Choosing the share of Se replaced by S for a target lattice parameter c in Bi4TeSe5 (C2/m)

The task is to find the share of Se replaced by S at which the lattice parameter c of Bi4TeSe5 (C2/m) reaches 7.0681 Å, within 0.0080 Å. We answer this with PBE+D3(BJ) calculations in GPAW 26.7.0. The available settings are 0, 40, 60, 80 and 100 %. Nothing in between can be computed.

Our starting point is 0 %, with a result of 7.2412 Å.

The first run used the setting at one end of the range, and its result was already too high. That leaves only the settings on one side, so the next run uses 60 %, which gives 7.1178 Å.

A straight line through the last two runs reaches the target at about 84 %. The nearest setting available is 80 %, which gives 7.0719 Å.

That falls within the tolerance, so the search is finished.